The aim of this part of the work was to locate the biaxial strain in the (001) plane for which the strain normal to the plane of GaAlAs2 (P-4m2) equals 0.9 % within a tolerance of 0.2 %. The calculations were carried out with PBE in Quantum ESPRESSO 7.5. Since runs are possible only at -2, -1, +1 and +2 %, the answer is restricted to these values.

An initial calculation at +2 % yields -1.8 %.

It is known that a crystal that is stretched in a plane usually gets thinner across it. As the current result was too low, this pointed to +1 % as the next setting, and the run there gave -0.9 %.

A straight line through the last two results reaches the target at about -1.0 %. The nearest available setting is -1 %, which gives 1.0 %.

This is close enough to the target of 0.9 % to fall within the tolerance, which ended the search.